We look for the biaxial strain in the (001) plane that brings the volume per atom of BaTiO3 (cubic perovskite) to 11.891 Å³ (tolerance 0.020 Å³), calculating with LDA in SIESTA 5.4.2. Only a fixed set of settings can be run here: -2.4, -1.6, -0.8 and 0 %.

Run one is at 0 % and yields 12.280 Å³.
We are too high at the moment. Since stretching a crystal usually gives it more volume, -1.6 % is the sensible next step. It comes out at 12.027 Å³.
The linear estimate from the last two runs is about -2.46 %. The closest available setting is -2.4 %, and it gives 11.901 Å³.
This meets the target, and we stop.

Here are the runs from this text, listed in order.

```
strain (%)  volume per atom (Å³)
0                         12.280
-1.6                      12.027
-2.4                      11.901
```